Among 12 films with (100) faces, one with an ionisation energy of 4.66 eV (tolerance 0.10 eV) is sought. Each candidate is calculated separately, PBEsol in the unnamed code. The candidates and their mean nearest-neighbour distances, as found in earlier calculations, are as follows.

| candidate | crystal structure | film | mean nearest-neighbour distance (Å) |
|---|---|---|---|
| Ga5Sb3As2(100) | – | 8 Å, As at the surface | 2.518 |
| AlIn2SbP2(100) | Imm2 | 6.3 Å | 2.506 |
| Rb2SiI5Br(100) | I4mm | 7.9 Å | 2.814 |
| In2BAs3(100) | Imm2 | 7.8 Å | 2.247 |
| ThSeO(100) | P4/nmm | 10.0 Å | 2.543 |
| Li2ScInO4(100) | I-4m2 | 6.4 Å | 2.085 |
| InAgS2(100) | Pna2_1 | 10.5 Å | 2.430 |
| Ag2S3(100) | Fdd2 | 15.0 Å | 2.217 |
| SnSiO4(100) | I-4 | 5.3 Å | 1.704 |
| CaLi2SiO4(100) | I-42m | 7.5 Å | 1.785 |
| SiGeN2O(100) | P2_1 | 4.8 Å | 1.657 |
| ZrO2(100) | – | 8 Å, O at the surface | 2.018 |

In earlier results for films with (100) faces, mean nearest-neighbour distance and ionisation energy mostly move in opposite directions: a larger mean nearest-neighbour distance goes with a lower ionisation energy. The next candidate is chosen on that basis.

First candidate: Ag2S3(100), ionisation energy 5.28 eV. Too high. InAgS2(100), whose mean nearest-neighbour distance is 2.430 Å, is larger in mean nearest-neighbour distance and gives 5.71 eV. The rule of thumb fails for InAgS2(100): its result moved away from the target. So mean nearest-neighbour distance is not the only factor. The search goes on. To bring the value down, ThSeO(100) is chosen for its larger mean nearest-neighbour distance (2.543 Å). Result: 4.24 eV. A linear estimate puts the target at a mean nearest-neighbour distance of about 2.511 Å. AlIn2SbP2(100) comes nearest with 2.506 Å and yields 4.94 eV. Too high, so a crystal with a larger mean nearest-neighbour distance is next: Ga5Sb3As2(100) (mean nearest-neighbour distance 2.518 Å). It gives 4.69 eV. This crystal matches the target within the tolerance, which ends the search after five runs.